Question for this entry: at which biaxial strain in the (0001) plane does the volume per atom of Si3N4 (P6_3/m) come to 10.60 Å³ (within 0.01 Å³)? I answer it with PET-OMat-S+D3(BJ) runs in UPET. My runs have to be done at one of 0, +0.5, +1 and +1.5 %.

I started at +0.5 % and got 10.52 Å³. Result is too low. From physics, stretching a crystal usually gives it more volume. Next I ran +1.5 %, and it gave 10.69 Å³.

A straight line through the last two runs reaches the target at about +0.97 %. The nearest setting available is +1 %, which gives 10.60 Å³. This is within tolerance, so the search ends after three runs.